Finding a target bulk modulus among crystals of three elements

Using SevenNet with SevenNet-l3i5, we calculate the bulk modulus of 10 crystals of three elements one at a time, until one reaches 57.0 GPa within 6.0 GPa.

The following table gives the volume per atom for each candidate, as obtained in earlier calculations.

| candidate | structure | volume per atom (Å³) |
|---|---|---|
| Ta2V3C5 | P-6m2 | 10.118 |
| Hf3CN2 | Immm | 11.969 |
| Cu3AuO2 | R-3m | 13.976 |
| Mg2TeS | P4/mmm | 22.297 |
| ScAlAs2 | P4/mmm | 19.942 |
| Fe6CoPt | P4/mmm | 12.113 |
| BeCu3O4 | P3m1 | 10.266 |
| LiTaO3 | P4/mbm | 11.655 |
| TiNbN2 | P3m1 | 12.876 |
| ScAl3O6 | R-3 | 10.069 |

Among crystals of three elements, a larger volume per atom has mostly gone together with a lower bulk modulus in earlier results. This helps us decide which candidate to try next.

Our starting candidate is LiTaO3. Its bulk modulus turns out to be 147.6 GPa.

The result is above the target. We therefore choose a candidate with a larger volume per atom, namely Cu3AuO2 at 13.976 Å³, and obtain 79.8 GPa.

Since the value is too high, the next candidate should have a larger volume per atom. We take ScAlAs2, with 19.942 Å³, which gives 82.2 GPa.

With ScAlAs2, the value moved away from the target rather than towards it. The volume per atom alone does not settle the question, so the search continues. We are above the target, and a crystal with a larger volume per atom comes next: Mg2TeS, at 22.297 Å³. Its result is 55.2 GPa.

That matches the target of 57.0 GPa, so this is the crystal we wanted, and the search is complete after four runs.